### Share of C replaced by Si as a means of setting the density of Nb2CO (Imm2)

We determine the share of C replaced by Si at which the density of Nb2CO (Imm2) reaches 7.6 g/cm³ to within 0.1 g/cm³, using PBEsol calculations performed with VASP. Runs could be performed exclusively at 0, 33.3, 66.7 and 100 %, and no intermediate settings were considered.

The first run, at 0 %, gives 8.0 g/cm³. A result that is too high at the outermost setting leaves only one direction open. The subsequent run therefore used 33.3 %, for which the value was 7.6 g/cm³. With this result inside the tolerance, the search is complete after two runs in total.